A search over crystals that contain germanium for a chosen minimum direct gap

In this exercise we look among 12 crystals that contain germanium for one with a minimum direct gap of 0.65 eV, within 0.07 eV. The minimum direct gap is calculated for one candidate at a time with PBEsol in Quantum ESPRESSO. The structures entering these calculations come from an earlier relaxation with r2SCAN. The following table shows the known mean atomic mass of all candidates.

```
candidate         mean atomic mass (u)
In2SiGeO7 (Cm)                    40.2
Zn2GeSnO6 (R3)                    41.8
Zr3GeO8 (Pmmm)                    39.5
Ge3N2O3 (Cmc2_1)                  36.7
SiGeSnS6 (Cc)                     45.8
Ge2Sb2Te3S2 (Cm)                  92.9
Si2Ge (Imm2)                      42.9
GeSn3O8 (Pmmm)                    46.4
SiGe5N8 (F-43m)                   35.9
Si5Ge7N16 (P1)                    31.2
SiGe2 (P3m1)                      57.8
Hf3Ge3N8 (P-6)                    61.8
```

Earlier results for crystals that contain germanium show that those with a higher mean atomic mass mostly have a smaller minimum direct gap, and we use this to guide the choice of candidates. The calculation for GeSn3O8, our first candidate, yields 0.80 eV. Too high. A crystal with a higher mean atomic mass should bring us closer, so we try SiGe2 with 57.8 u, which gives 0.67 eV. That makes this crystal the one sought, and no further candidates need to be checked.